# Search for a target formation energy among crystals that contain tantalum

Among 15 crystals that contain tantalum, one is sought whose formation energy equals -2.63 eV/atom within 0.09 eV/atom. Each candidate is calculated in turn with SevenNet-0 in SevenNet.

Before the search, the mean atomic mass of all candidates is known. The values are given below.

| candidate | structure | mean atomic mass (u) |
|---|---|---|
| KLiTa2O6 | C2 | 50.39 |
| Ta3AsP2 | Imm2 | 113.29 |
| HfTa2Nb2C5 | R3m | 78.63 |
| TaNbO5 | I4mm | 50.55 |
| TaWC2 | Imm2 | 97.20 |
| Cs3TaNb2O9 | Cmmm | 60.63 |
| Ta2WCN2 | P3m1 | 97.63 |
| Y2TaN3O | Immm | 59.54 |
| TaPt6Mo | P-6m2 | 180.92 |
| TaN | WC type | 97.48 |
| TiTaO4 | Cmmm | 48.80 |
| TaNb5C3N3 | Cm | 60.29 |
| TaCoRhRu | Pmmm | 110.97 |
| Ta2Nb2RuMoN6 | P-6 | 69.06 |
| TaAsO4 | P-4m2 | 53.31 |

The choice is guided by earlier results for crystals that contain tantalum, in which a higher mean atomic mass was mostly accompanied by a higher formation energy. The calculation for TaCoRhRu, the first candidate, gives -0.31 eV/atom. The result lies above the target, so the search turns to TiTaO4, whose mean atomic mass of 48.80 u is lower. Its calculated value is -2.90 eV/atom. From the last two results, a linear estimate puts the target at a mean atomic mass of about 55.28 u. The best match among the remaining candidates is TaAsO4, with 53.31 u. It gives -1.82 eV/atom. The value exceeds the target. The next choice is KLiTa2O6, which has a lower mean atomic mass of 50.39 u, and the calculation gives -2.66 eV/atom. This is close enough to the target of -2.63 eV/atom, and the search among the crystals ends here.